The minimum direct gap of AgGaS2 (I-42d) should reach 2.62 eV, within 0.05 eV. The thickness of a film with (110) faces needed for this is found by PBE calculations in VASP 6.6.1. Runs can be made at 4.1, 6.1, 8.2 and 10.2 Å and at no other settings.

The first run, at 6.1 Å, gives 2.00 eV. The result falls short of the target, but one run cannot show the direction. A second run, at 10.2 Å, yields 1.62 eV. The direction was wrong. A run on the other side, at 4.1 Å, gives 2.62 eV. This is within tolerance of the target, 2.62 eV, and the search ends after three runs.